## Searching crystals of space group P3m1 that contain germanium for a target volume per atom

Below, 10 crystals of space group P3m1 that contain germanium are examined one at a time until one has a volume per atom within 0.60 Å³ of 23.27 Å³. Each volume per atom is calculated with PBE in VASP 6.6.1.

For all candidates the mean atomic mass is already known. It is listed here.

| candidate | mean atomic mass (u) |
|---|---|
| Si2Ge3Sn3 | 79 |
| HfSi2Ge3 | 75 |
| SiGe4Pb3 | 118 |
| VGaGe2 | 66 |
| MgGeN2 | 31 |
| WSi2GeO8 | 37 |
| MgGeO2 | 32 |
| Si4GeC5 | 25 |
| MnGeN2 | 39 |
| V3Ge2Sn2C3 | 57 |

The choice is guided by what earlier results show for crystals of space group P3m1 that contain germanium: where the mean atomic mass is higher, the volume per atom is mostly larger as well. For the first candidate, MgGeO2, the volume per atom comes out as 15.52 Å³. Too low. Moving to a higher mean atomic mass, the search takes VGaGe2, at 66 u, which returns 18.62 Å³. Drawing a straight line through the last two results, we expect the target near a mean atomic mass of 117 u. SiGe4Pb3, with 118 u, is the nearest remaining candidate and gives 28.60 Å³. A straight line through the last two results puts the target at a mean atomic mass of about 90 u. Of the remaining candidates, Si2Ge3Sn3 comes nearest (79 u), and it gives 27.28 Å³. The result lies above the target, so the search moves to a lower mean atomic mass. HfSi2Ge3, at 75 u, gives 24.07 Å³. No candidate was found. Going by the results collected and the rule used to choose candidates, a crystal that meets the target would have a mean atomic mass between 66 u and 75 u. None of the candidates still untried falls there. The best result, 24.07 Å³, belongs to HfSi2Ge3.